Screening films with (110) faces for a target minimum direct gap

The search covers 10 films with (110) faces for a minimum direct gap of 1.15 eV, within 0.10 eV. Each candidate is run separately with r2SCAN+rVV10 in the unnamed plane-wave code. The table lists the mean nearest-neighbour distance of each candidate, as known from earlier calculations.

| candidate | crystal structure | film | mean nearest-neighbour distance (Å) |
|---|---|---|---|
| ScN(110) | zinc blende | 10.3 Å | 2.0560 |
| Cs2PtBr4F2(110) | – | 8 Å, F at the surface | 2.4718 |
| ScInN2(110) | P4/mmm | 4.5 Å | 2.1917 |
| GaP(110) | zinc blende | 7.8 Å | 2.3278 |
| PbS(110) | rock salt | 10.4 Å | 2.8496 |
| TiO2(110) | I4_1/amd | 12.0 Å | 1.8664 |
| TiNiGe(110) | half-Heusler | 7.9 Å | 2.3594 |
| SrGeF6(110) | Fm-3m | 8.9 Å | 1.8650 |
| Ba2YNbO6(110) | Fm-3m | 9.0 Å | 2.1492 |
| AlN(110) | zinc blende | 18.6 Å | 1.8649 |

Since a larger mean nearest-neighbour distance has mostly meant a smaller minimum direct gap for films with (110) faces in earlier results, the next candidate is picked by its mean nearest-neighbour distance.

1. First candidate: AlN(110), with a minimum direct gap of 3.48 eV.
2. The result is too high. Next comes TiNiGe(110), whose mean nearest-neighbour distance is larger (2.3594 Å). It gives 0.23 eV.
3. The linear estimate from the last two results is a mean nearest-neighbour distance of about 2.2194 Å. The closest remaining candidate is ScInN2(110), at 2.1917 Å: 0.85 eV.
4. A straight line through the last two results puts the target at a mean nearest-neighbour distance of about 2.1106 Å. Of those left, Ba2YNbO6(110) comes nearest (2.1492 Å) and gives 2.62 eV.

Search closed without a match. The results so far and the search rule place the wanted crystal at a mean nearest-neighbour distance between 2.1492 Å and 2.1917 Å, but none of the untried candidates falls in that range. The closest result was that of ScInN2(110), at 0.85 eV.